For WSnO5 (Pm), the pressure is sought that brings the change in volume per atom to -9.05 %, within 0.40 %, using PBE calculations in GPAW. Calculations are available only at 5, 10, 15 and 20 GPa.

At 20 GPa, the first run yields -14.35 %.

Since the first run sat at the edge of the available settings and fell short of the target, the search can move in one direction only. 10 GPa comes next and yields -9.13 %. This is within the tolerance, so the search ends.